The task is to find which of 10 crystals that contain oxygen has a volume per atom of 10.944 Å³, within 0.200 Å³. The volume per atom is computed with MACE-MPA-0 in MACE, one candidate at a time. For each candidate the mean atomic mass is known in advance. The values are as follows.

```
candidate      structure  mean atomic mass (u)
HfGeO4                Pc                 52.52
HfSi2Ge4SnO16         Cm                 37.49
Zr2HfTiO8          P-42m                 44.73
La2ScFeO6         P4/mmm                 47.46
Hf4Al2CO           P-3m1                 99.49
Zr3GeO8             Pmmm                 39.52
SnSiO4          I4_1/amd                 35.13
La2SO6              C2/c                 45.10
KTaO3              Fd-3m                 53.61
Y2O3                R-3c                 45.16
```

We rely on a trend seen earlier for crystals that contain oxygen: where the mean atomic mass is higher, the volume per atom is mostly larger as well. This helps decide which candidate comes next.

Starting with Zr2HfTiO8, we obtain 11.191 Å³. Too high. We move to a crystal with a lower mean atomic mass, namely Zr3GeO8 (39.52 u), which gives 10.931 Å³. That meets the requirement, and this crystal is the one the search was after. The search took two runs.